For Y2Sc3AlN6 (P3m1), the biaxial strain in the (0001) plane is varied until the mean nearest-neighbour distance equals 2.2476 Å within 0.0010 Å. All runs use LDA in VASP 6.6.1. Runs can be performed at the following settings only: 0, +0.5, +1 and +1.5 %.

At 0 %, the first result is 2.2386 Å. The value so far is too low. Since stretching a crystal usually moves its atoms apart, +0.5 % was run next. It gave 2.2444 Å.

A straight line through the two latest results meets the target at about +0.78 %. The setting +1 % is taken as nearest and gives 2.2501 Å. +0.5 % and +1 % are neighbouring settings. The target of 2.2476 Å lies between their results, but neither is within the tolerance. The closest is +1 %, with 2.2501 Å. Linear interpolation between the two results puts the target at about +0.78 %.